Using the pressure to reach a target minimum direct gap for GaAl3N4 (Pm-3m)

Using HSE06@PBE in GPAW 26.7.0, we will search for the pressure at which the minimum direct gap of GaAl3N4 (Pm-3m) comes to 3.564 eV, allowing a deviation of 0.020 eV. Before these calculations, the crystal structures had been relaxed with PBEsol. Before you choose, check which settings are available. The calculations exist only for 0, 3, 6, 9 and 12 GPa.

At 0 GPa, the first run comes out at 3.233 eV. With the first run at the end of the range and its value too low, the settings on one side are all that is left. The run with 3 GPa gives 3.348 eV. A straight line through the last two runs reaches the target at about 8.6 GPa. The nearest available setting is 9 GPa, which gives 3.564 eV. That is within the tolerance of the target, so the search is finished.